### A search among crystals of space group R-3m that contain silicon for a crystal with a given Debye temperature

Among 11 crystals of space group R-3m that contain silicon, we seek one whose Debye temperature equals 500 K within 30 K, evaluating the candidates one after another with PET-OMat-S in UPET. The candidates and their volumes per atom, known from earlier calculations, are listed below.

\begin{tabular}{lr}
\hline
candidate & volume per atom (Å³) \\
\hline
NiRuSi4 & 14.34 \\
ZrSi5N8 & 9.42 \\
MgAl3Si8 & 18.13 \\
Co2Ni3Si10 & 13.01 \\
GaFe6Si & 11.36 \\
NbWSi2 & 16.48 \\
AlFe6Si & 11.26 \\
Ni2PtSi4 & 13.89 \\
Al8Si5B & 20.00 \\
SiC & 11.11 \\
Ta2NiRuSi2 & 16.65 \\
\hline
\end{tabular}

Previous results for crystals of space group R-3m that contain silicon suggest that their Debye temperature mostly falls as the volume per atom rises, being lower where the volume per atom is larger. This relation guided which candidates were tried.

For the first candidate, NiRuSi4, the calculation gives 342 K. With the result too low, the search moves to GaFe6Si, whose volume per atom of 11.36 Å³ is smaller, and obtains 424 K. This is too low, so a crystal with a smaller volume per atom comes next: SiC, whose volume per atom is 11.11 Å³. It gives 1167 K. The value exceeds the target, so the next candidate has a larger volume per atom. This is AlFe6Si, with 11.26 Å³, and it gives 480 K. Since this result lies within the tolerance, the crystal is the one sought, and no further candidates were needed.